At which biaxial strain in the (0001) plane does the density of Zn2HgTe2Se (P3m1) reach 6.78 g/cm³, within 0.02 g/cm³? We answer this with calculations using PBE+D3 in GPAW. Runs are available at -3.6, -2.4, -1.2 and 0 % and at no other settings.

To begin, we try 0 %. The result is 6.47 g/cm³. It helps to recall that stretching a crystal usually lowers its density. With the value too low, this points us toward −2.4 %, which gives 6.68 g/cm³. A straight line through the last two runs reaches the target at about −3.5 %. The nearest available setting is −3.6 %, which gives 6.79 g/cm³. That result is close enough to 6.78 g/cm³, and we can stop.